Among 13 crystals of space group R3m, I searched for one with an effective electron mass of 0.10 mₑ, within 0.02 mₑ. The calculations used TPSS in VASP, one candidate per run. From earlier calculations we have the band gap for each candidate:

```json
[
  {"candidate": "Tl3AsO3", "band gap (eV)": 1.36},
  {"candidate": "AlInAs2", "band gap (eV)": 0.61},
  {"candidate": "Si2GeN4", "band gap (eV)": 2.68},
  {"candidate": "AlInP2", "band gap (eV)": 1.43},
  {"candidate": "IrHS2", "band gap (eV)": 1.55},
  {"candidate": "InBN2", "band gap (eV)": 0.65},
  {"candidate": "YInN2", "band gap (eV)": 0.61},
  {"candidate": "Al2SbAs", "band gap (eV)": 0.63},
  {"candidate": "AlBN2", "band gap (eV)": 3.18},
  {"candidate": "SnC", "band gap (eV)": 0.57},
  {"candidate": "AlBiO3", "band gap (eV)": 2.43},
  {"candidate": "AlBP2", "band gap (eV)": 0.68},
  {"candidate": "ScAlO3", "band gap (eV)": 2.70}
]
```

Earlier results tell us something about crystals of space group R3m. When the band gap is larger, the effective electron mass is mostly larger too. I relied on that. SnC came first. Its effective electron mass is 0.06 mₑ. The result is below the target. I moved to a crystal with a larger band gap, Al2SbAs with 0.63 eV. It comes out at 0.11 mₑ. That matches the target of 0.10 mₑ. The search ends with this crystal, after two runs.